At which shear strain between [001] and [010] does the effective hole mass of HfTi3O8 (C2/m) reach 2.782 mₑ, within 0.005 mₑ? This was determined by PBE calculations in CP2K. Only the following settings can be computed: 0, +1.2, +2.4 and +3.6 %.

At 0 %, the initial calculation yields 2.770 mₑ. With the first run at the outermost setting and its value too low, only settings on the opposite side are left to consider. The next run, at +1.2 %, gives 2.784 mₑ. As this lies within the tolerance around the target value, 2.782 mₑ, the search stops here after two runs.